**Choosing the thickness of a film with (11-20) faces that gives Cd2TeSe (P3m1) a target mean nearest-neighbour distance**

We search for the thickness of a film with (11-20) faces that gives Cd2TeSe (P3m1) a mean nearest-neighbour distance of 2.6454 Å within 0.0007 Å. The mean nearest-neighbour distance is calculated with PBEsol in the unnamed code. Only the settings 6.7, 8.9, 11.1 and 13.3 Å are available for calculation.

Starting at 13.3 Å, the result is 2.6487 Å. At the starting setting, which lies at one end of the range, the value came out too high. All remaining candidates lie on one side of this setting. Of these, 8.9 Å was run next. Its result is 2.6364 Å. The runs at 8.9 Å and 13.3 Å lie on either side of the target. The next run, at 11.1 Å, gives 2.6454 Å. This is within the tolerance. The search is complete.

Every run described above appears in the table below, listed in the order it was made.

| thickness (Å) | mean nearest-neighbour distance (Å) |
|---|---|
| 13.3 | 2.6487 |
| 8.9 | 2.6364 |
| 11.1 | 2.6454 |